## A target lattice parameter a among crystals of space group P-31m

Here the question is which of 11 crystals of space group P-31m has a lattice parameter a of 6.4035 Å, within 0.0600 Å. To answer it, I calculate the lattice parameter a with LDA in SIESTA 5.4.2, one crystal at a time.

For every candidate I already know the mean atomic mass, as the following table shows.

| candidate | mean atomic mass (u) |
|---|---|
| BaSb2O6 | 53.0 |
| SrRu2O6 | 42.9 |
| Cr2N | 39.3 |
| Ta2N | 125.3 |
| Zr2HfSe6 | 92.8 |
| PbSb2O6 | 60.7 |
| SrAs2O6 | 37.1 |
| GeSb2O6 | 45.8 |
| Nb2N | 66.6 |
| ZrHf2Se6 | 102.4 |
| GeSn2Se6 | 87.1 |

Among crystals of space group P-31m, a higher mean atomic mass mostly goes with a larger lattice parameter a, as earlier results show. This tells me which candidate to try.

First I calculate PbSb2O6, which gives 5.3735 Å.

To bring the value up, I go to a crystal with a higher mean atomic mass: ZrHf2Se6 (102.4 u). It gives 6.3734 Å.

So this is the crystal the search was after, and I stop here.